To identify which of 10 crystals of space group Pm that contain nitrogen has a longitudinal speed of sound of 4.6 km/s within 0.1 km/s, we compute the longitudinal speed of sound of individual candidates sequentially with PET-OMAD-S in UPET.

The following table gives the known mean atomic mass for all candidates.

```
candidate    mean atomic mass (u)
TiNb2CN2                    45.62
Ga5InAs4N2                  65.93
Sc2Al3Ga3N8                 30.76
Al3Ga2B3N8                  22.80
HfSi3Ge2N8                  37.15
YSc2AlN4                    32.73
Al2Ga2P3N                   37.54
ZrSi4GeN8                   27.73
Hf2Si3GeN8                  44.71
Sr3CaBr2N2                  61.34
```

Earlier results for crystals of space group Pm that contain nitrogen show that those with a higher mean atomic mass mostly have a lower longitudinal speed of sound. This tendency guides the choice of candidates.

Calculation of the longitudinal speed of sound of HfSi3Ge2N8, the first candidate, gives 7.0 km/s. This result is too high, so a crystal with a higher mean atomic mass is chosen next: Sr3CaBr2N2, with a mean atomic mass of 61.34 u. It gives 4.5 km/s. Its result meets the target of 4.6 km/s, so this is the crystal that was looked for.